A worked search: maximum atomic spin moment across crystals of four elements

We have 8 crystals of four elements and want one whose maximum atomic spin moment is 1.095 μB, give or take 0.040 μB. The maximum atomic spin moment is calculated with CP2K at the PBE level, one crystal at a time. The crystal structures used here had already been relaxed with PBEsol, which is a different method.

Earlier calculations give the density of states near the Fermi level for every candidate, as shown here.

| candidate | DOS within 0.2 eV of the Fermi level (states/eV per atom) |
|---|---|
| Al5Ni2IrRu (Pmm2) | 0.81 |
| Sr2TiVO6 (P4/mmm) | 0.23 |
| TiVCN (P3m1) | 0.74 |
| YTiAl2O6 (R32) | 0.27 |
| BaSrRu2O6 (Fm-3m) | 0.51 |
| Ti3Co3SiGe2 (P-62m) | 0.84 |
| Ti2Cr2MoN5 (R3m) | 0.96 |
| SrCaMn2O5 (Pmmm) | 0.11 |

We can use earlier results for crystals of four elements here: those with a higher density of states near the Fermi level mostly have a smaller maximum atomic spin moment, so this guides the choice.

Our first calculation is for Ti3Co3SiGe2, and it gives 0.000 μB. Too low. Following the rule of thumb, we move to a lower density of states near the Fermi level and try TiVCN (0.74 states/eV per atom), which gives 0.464 μB. If we draw a straight line through the last two results, the target falls at a density of states near the Fermi level of roughly 0.60 states/eV per atom. The closest remaining candidate is BaSrRu2O6 (0.51 states/eV per atom), which gives 1.103 μB. The result is near enough to 1.095 μB, and this crystal is the one we wanted.